We used SIESTA with WC to work out which biaxial strain in the (100) plane gave HfNb2Pb3O9 (Cmmm) a density of 9.14 g/cm³, allowing 0.01 g/cm³ either way. Only the settings -1, 0, +1 and +2 % are admissible for the calculations.

To begin with we ran at 0 %, and the result was 9.29 g/cm³.

At this point the value was too high. We knew that stretching a crystal usually lowers its density, so we moved to +1 %, which gave 9.22 g/cm³.

From the last two runs, a linear estimate gave about +2.1 %. We could not run exactly there, so we took +2 % and got 9.14 g/cm³.

So we had hit the target within the tolerance and stopped.